The aim is to find, among 12 crystals that contain strontium, a crystal whose Debye temperature is 313 K to within 10 K. Candidates are calculated one after another using SevenNet-l3i5 in SevenNet. For each candidate, the volume per atom has already been calculated. These values are as follows.

| candidate | structure | volume per atom (Å³) |
|---|---|---|
| Sr2SiGeO6 | P4/mmm | 10.77 |
| SrS | rock salt | 27.86 |
| Ba2SrZr3O9 | Pmm2 | 15.23 |
| Sr2ZrTiO6 | Fm-3m | 13.47 |
| Sr2CdSi2O7 | P-42_1m | 15.37 |
| Sr4TiRuO8 | Cmmm | 14.05 |
| SrSnF4 | R-3m | 16.81 |
| Ba3SrZr4O12 | Pm | 15.14 |
| BaSrLiReO6 | F-43m | 13.31 |
| Sr2Li2AlSn | P6_3mc | 28.33 |
| Sr3Si2P4 | C2/c | 25.22 |
| BaSrZr2O6 | Pmn2_1 | 14.88 |

For crystals that contain strontium, previous results indicate that the Debye temperature is mostly lower where the volume per atom is larger. The choice of candidates is guided accordingly.

The search starts with BaSrLiReO6, and the result is 361 K. The value lies above the target. Moving to a larger volume per atom, the next choice is Sr2CdSi2O7 (volume per atom: 15.37 Å³), with the result 353 K. On a linear estimate from the last two results, a volume per atom of roughly 25.67 Å³ is required. The nearest remaining candidate is Sr3Si2P4, at 25.22 Å³, which yields 315 K. This candidate satisfies the target within the tolerance, which completes the search after three runs.